### How the pressure controls the volume per atom of SiGe (zinc blende)

Our question concerns SiGe (zinc blende): what pressure brings its volume per atom to 20.84 Å³, give or take 0.05 Å³? To find out, we run revTPSS calculations in VASP 6.6.1. Only 0, 1, 2, 3 and 4 GPa are available as settings for the runs, and any answer must be chosen from among them.

The first calculation, at 0 GPa, yields 21.54 Å³. Since the value is too high and pressure lowers the volume per atom, there is no need to test settings on the other side. The next run, at 2 GPa, produces 21.04 Å³. A straight line through the last two runs reaches the target at about 2.8 GPa. The nearest available setting is 3 GPa, and it gives 20.81 Å³. Since the value now falls within the tolerance, no further runs are needed, and the search finishes after three runs.